Among 10 point defects in crystals that contain oxygen, one with a defect formation energy of 13.06 eV, within 0.70 eV, is sought. Candidates are calculated one at a time with PET-OMat-S+D3(BJ) in UPET.

The outward shift of the neighbours of each candidate is known from earlier calculations:

```
candidate  crystal structure                                             defect  mean outward shift of neighbours (Å)
ZnAl2O4               spinel                Zn-on-Al antisite, cell of 28 atoms                                 0.112
SiGe3O8                 P2/m  Si-on-Ge antisite (site 1 of 2), cell of 48 atoms                                -0.079
Mg4ZrHfO8               C2/m  Hf-on-Mg antisite (6-fold site), cell of 28 atoms                                 0.007
Al2GaInO6                 R3                Al-on-In antisite, cell of 40 atoms                                -0.171
MgO                rock salt                       Mg vacancy, cell of 31 atoms                                 0.088
TiO2                   Fd-3m                        O vacancy, cell of 23 atoms                                -0.112
AlGaIn2O6              P-6m2                Ga-on-In antisite, cell of 30 atoms                                -0.129
ScAl2InO6                 R3                       In vacancy, cell of 39 atoms                                 0.134
HfTi3O8                   P2         Ti vacancy (site 1 of 3), cell of 23 atoms                                 0.174
Li2TaNbO6                 R3                       Nb vacancy, cell of 39 atoms                                 0.285
```

Earlier results for point defects in crystals that contain oxygen show that a larger outward shift of the neighbours mostly goes with a higher defect formation energy. This guides the choice among the candidates.

The Hf-on-Mg antisite in Mg4ZrHfO8 comes first and gives 1.27 eV. Too low, hence a larger outward shift of the neighbours. The Nb vacancy in Li2TaNbO6, at 0.285 Å, gives 15.59 eV. A straight line through the last two points calls for an outward shift of the neighbours of about 0.236 Å. The Ti vacancy in HfTi3O8, whose outward shift of the neighbours is 0.174 Å, comes nearest and gives 15.25 eV. Since the value is too high, the search moves to a smaller outward shift of the neighbours: the Zn-on-Al antisite in ZnAl2O4 (0.112 Å), giving 6.00 eV. The last two results, joined by a straight line, reach the target at an outward shift of the neighbours of about 0.159 Å. Of the remaining crystals, the In vacancy in ScAl2InO6 with 0.134 Å is closest. It gives 7.29 eV. Outward shift of the neighbours of the wanted crystal, as inferred from the results and the search rule: between 0.134 Å and 0.174 Å. No untried candidate lies in this range, so the search stops here. The closest value, 15.25 eV, belongs to the Ti vacancy in HfTi3O8.